This page records a search for the biaxial strain in the (010) plane that brings the density of Ag2PdO2 (Immm) to 8.97 g/cm³ (tolerance 0.02 g/cm³), using PBEsol as implemented in VASP. The setting may take the values -2, -1, 0, +1 and +2 % and no others.

The value obtained at 0 %, the starting point, is 8.87 g/cm³. The result up to this point is too low. Given that stretching a crystal usually lowers its density, the setting -2 % is taken next, and it gives 9.09 g/cm³. Fitting a straight line to the two most recent points suggests about -0.9 %. The closest setting that can be used is -1 %, where the result is 8.98 g/cm³. The result is within the tolerance, so no further runs are needed. The search required three runs in total.